## Which crystal fits? A target minimum direct gap among crystals of three elements

Which of 15 crystals of three elements has a minimum direct gap of 8.29 eV, within 0.20 eV? We calculate the minimum direct gap for one candidate at a time. Each run uses GLLB-SC in GPAW. The atomic positions and cells had already been relaxed with PBEsol.

For all candidates, the mean atomic mass is known in advance. It is listed below.

| candidate | structure | mean atomic mass (u) |
|---|---|---|
| GeSn3O8 | C2/m | 46 |
| Al5In3N8 | P3m1 | 37 |
| Mg3Te2Se | Imm2 | 68 |
| Sb4Te3Se3 | C2 | 111 |
| Mg2GeO4 | spinel | 26 |
| HfSiC2 | R3m | 58 |
| LiAlO2 | P4_12_12 | 16 |
| LiInTe2 | I-42d | 94 |
| InTlTe2 | I4/mcm | 144 |
| Si5Ge2C3 | C2 | 32 |
| Ge2Bi2Te5 | Cm | 133 |
| HfPbO3 | cubic perovskite | 87 |
| Si5SnN8 | F-43m | 27 |
| GaInO3 | R-3 | 47 |
| Zn2TeSe | P2 | 84 |

For crystals of three elements, earlier results link two properties. A higher mean atomic mass mostly comes with a smaller minimum direct gap. We pick candidates with this in mind. We begin with Mg3Te2Se, which gives 4.21 eV. The result is below the target. The next candidate should have a lower mean atomic mass. We take LiAlO2, whose mean atomic mass is 16 u. It gives 8.33 eV. This crystal meets the tolerance. The search ends after two runs.